Task: find which of 11 crystals of space group Cm had a mean nearest-neighbour distance of 1.837 Å, within 0.040 Å. The mean nearest-neighbour distance was calculated with SevenNet-l3i5 in SevenNet, one candidate at a time. The mean atomic mass of each candidate was already known:

\begin{tabular}{lr}
\hline
candidate & mean atomic mass (u) \\
\hline
Mg2SiSnO6 & 29.1 \\
B6PN5 & 13.8 \\
NiCuAgPd & 84.1 \\
Ge3Sn5 & 101.4 \\
CsRbGa6 & 79.6 \\
La2LuAlO6 & 57.6 \\
Zn3Cd2Te3Se2 & 96.2 \\
Hf2Si2SO7 & 46.4 \\
In5BN6 & 55.7 \\
Sc4AlGa3In2N10 & 39.3 \\
TaAlO4 & 45.3 \\
\hline
\end{tabular}

For crystals of space group Cm, earlier results showed mean atomic mass and mean nearest-neighbour distance rising together: where the mean atomic mass was higher, the mean nearest-neighbour distance was mostly larger as well. The candidates were chosen accordingly.

Started with NiCuAgPd, which gave 2.653 Å. To bring the value down toward the target, a lower mean atomic mass was tried: Sc4AlGa3In2N10, at 39.3 u, which gave 2.192 Å. Since the value was too high, the next candidate needed a lower mean atomic mass. B6PN5, at 13.8 u, was run and gave 1.589 Å. The last two results, joined by a straight line, placed the target near a mean atomic mass of 24.3 u. The nearest candidate left, Mg2SiSnO6 at 29.1 u, was run next and gave 1.848 Å. That matched the target of 1.837 Å within the tolerance, and the search among crystals stopped here.